The question is which biaxial strain in the (0001) plane gives Sc2GaInO6 (P-3m1) a mean nearest-neighbour distance of 2.073 Å, with a tolerance of 0.001 Å. Runs with MACE-MPA-0+D3(BJ) in MACE 0.3.16 settle it. Our calculations admit no settings other than -1.6, -0.8, 0, +0.8 and +1.6 %.

A first calculation at 0 % returns 2.068 Å. The value so far is too low. Since stretching a crystal usually moves its atoms apart, the next run moves to +1.6 %, which gives 2.080 Å. A linear estimate from the last two runs places the target near +0.67 %. We run at +0.8 %, the closest available setting, and obtain 2.074 Å. The result is close enough to the target of 2.073 Å, so no further run is needed.